# Finding the biaxial strain in the (0001) plane at which InAlN2 (P3m1) reaches a set volume per atom

I want the biaxial strain in the (0001) plane at which InAlN2 (P3m1) has a volume per atom of 13.11 Å³, to within 0.01 Å³. The runs are PET-OMAD-S calculations in UPET. The settings available to me are -0.5, 0, +0.5 and +1 %, and no others.

Starting point: -0.5 %, giving 12.83 Å³.

Stretching a crystal usually gives it more volume. With the current value too low, that points me to +0.5 %, and the run there gives 13.01 Å³.

Drawing a straight line through the last two results, I expect the target near +1.06 %. I run the closest setting, +1 %, and get 13.10 Å³.

This is close enough to 13.11 Å³, and the search ends.